Which of 11 crystals that contain cadmium has a formation energy of -0.45 eV/atom, to within 0.06 eV/atom? We calculate the formation energy one candidate at a time with PBEsol+D3 in SIESTA 5.4.2. From earlier calculations, the candidates have the following volumes per atom.

| candidate | structure | volume per atom (Å³) |
|---|---|---|
| Zn4CdSe4S | Imm2 | 22.6 |
| CdHg2S3 | Cm | 24.6 |
| CdSnO3 | R3c | 12.6 |
| Mg2ZnCdO4 | Pm | 12.7 |
| Cd4TeSe3 | P-43m | 29.0 |
| Cd6SeS5 | P31m | 24.7 |
| K3CdH5 | I4/mcm | 17.5 |
| Mg2Zn3CdO6 | P3m1 | 10.0 |
| MgCdCl4 | C2/m | 22.6 |
| MgCd2S3 | I-4m2 | 23.4 |
| CdSnO2 | P4mm | 16.2 |

For crystals that contain cadmium, earlier results suggest that the volume per atom and the formation energy tend to rise together. That helps in choosing which candidate to try. First we calculate Cd6SeS5 and obtain -0.69 eV/atom. That falls short. A crystal with a larger volume per atom is next, namely Cd4TeSe3 at 29.0 Å³, giving -0.45 eV/atom. This crystal meets the target of -0.45 eV/atom, so the search stops after two runs.